At which biaxial strain in the (110) plane does the volume per atom of Lu2CdSe4 (spinel) reach 28.473 Å³, within 0.020 Å³? We answer this with PET-OMat-S calculations in UPET 0.3.1. The setting must come from the list 0, +0.5, +1 and +1.5 %, as these are the only values at which a run is possible.

A first calculation at 0 % returns 28.172 Å³.

So far the value is too low. Given that stretching a crystal usually gives it more volume, the search turns to +1 %, where the calculation yields 28.480 Å³. Here the result reaches the target of 28.473 Å³ within the tolerance, and the search ends.